For WMoSe2S2 (single layer), the strain along a shortest lattice vector under uniaxial stress giving a band gap of 1.87 eV, with a tolerance of 0.01 eV, was searched for. The calculations were carried out at the HSE06 level using VASP 6.6.1. Prior to these calculations, the structures were relaxed with PBE. For this search, computations are limited to the settings 0, +0.8, +1.6 and +3.2 %.

The first run, at 0 %, gave 2.00 eV. A value above the target was obtained in the first run, which used a setting at one end of the range. The search is therefore continued on the one remaining side, with +0.8 %. The result is 1.97 eV. Drawing a straight line through the last two points yields about +3.47 % for the target. The next run was therefore performed at +3.2 %, giving 1.88 eV. The target of 1.87 eV is thus met within the tolerance, and the search is ended after three runs.